We want to know the pressure at which Mg2Si (antifluorite) has a change in volume per atom of -6.9 %, to within 0.3 %. The runs below were done with PBE in CP2K 2026.2. Results can be looked up for the settings 1.5, 3, 4.5 and 6 GPa, but not for any intermediate setting.

At 1.5 GPa, the first run gives -2.6 %. With the first run at the edge of the range and its value too high, there is just one direction left. We continue with 3 GPa and obtain -4.8 %. The last two runs, joined by a straight line, point to about 4.4 GPa. The nearest available setting is 4.5 GPa. It gives -6.9 %. That is close enough to the target of -6.9 %, and the search ends after three runs.